To find which of 9 crystals of space group Pmmn reaches a longitudinal speed of sound of 5.630 km/s within 0.100 km/s, the longitudinal speed of sound is calculated for one candidate after another with PBEsol in VASP.

From earlier calculations, the volume per atom values are as follows.

\begin{tabular}{lr}
\hline
candidate & volume per atom (Å³) \\
\hline
CoCu & 10.84 \\
Ru3Sb & 14.81 \\
Ta2S5 & 26.66 \\
Zr2CN & 12.30 \\
PtRu5 & 13.58 \\
NiSi & 11.31 \\
CuAg & 14.19 \\
PdSi & 13.92 \\
ZrHfN2 & 11.57 \\
\hline
\end{tabular}

Earlier results for crystals of space group Pmmn show that those with a larger volume per atom mostly have a lower longitudinal speed of sound. This guides the choice.

Starting with PtRu5 gives a longitudinal speed of sound of 6.357 km/s. To bring the value down, Ru3Sb is taken next, with a larger volume per atom of 14.81 Å³. It gives 5.516 km/s. The straight line through the last two results reaches the target at a volume per atom of about 14.64 Å³, and CuAg (14.19 Å³) is closest among those left. It gives 4.256 km/s. The result for CuAg moved away from the target, against the rule of thumb. Volume per atom alone does not decide the outcome. The search continues. To bring the value up, PdSi is taken next, with a smaller volume per atom of 13.92 Å³. It gives 5.552 km/s. This is the crystal that was looked for, after four runs.